The question here is at which strain along [0001] under uniaxial stress the density of MgZnGe2O6 (R3) reaches 5.542 g/cm³, within 0.005 g/cm³. We answer it with PBEsol calculations in GPAW 26.7.0. We can run the calculation at -0.8, 0, +0.8 and +1.6 %, and at no other setting.

Our starting point is +1.6 %, which gives 5.499 g/cm³.

The result so far is too low, and stretching a crystal usually lowers its density. On that basis the search continues with +0.8 %, which returns 5.527 g/cm³.

From the last two runs, a linear estimate gives about +0.37 %. At 0 %, the nearest available setting, the result is 5.554 g/cm³.

This search finds no suitable setting. The results for 0 % and +0.8 % lie on opposite sides of 5.542 g/cm³, and neither is within the tolerance. The nearer is 0 %, at 5.554 g/cm³. If the result changes linearly between them, the target corresponds to about +0.36 %.